I searched 9 crystals of three elements for a band gap of 4.4 eV, with a tolerance of 0.1 eV, calculating one candidate at a time with LDA in CP2K. All geometries had been relaxed with HSE06 before I ran these calculations.

The mean atomic mass is already known for every candidate, as listed below.

```
candidate  structure  mean atomic mass (u)
InBiO3           R3c                    74
Ga2AsP        P2_1/m                    61
GeSn4Te5          I4                   119
MgNiO3           R-3                    26
Zn2HgTe3          P1                   119
GeSnC2         P-4m2                    54
MgVO3           Cmcm                    25
GaAlSb2        I-42d                    85
HC2N3         Cmc2_1                    11
```

For crystals of three elements, earlier results show that those with a higher mean atomic mass mostly have a smaller band gap, so I used that to guide the choice. First I calculated Zn2HgTe3 and got 0.0 eV. That is too low. The next candidate has a lower mean atomic mass. It is HC2N3, at 11 u, and it gives 4.4 eV. That matches 4.4 eV, so this is the crystal I was after, found in two runs.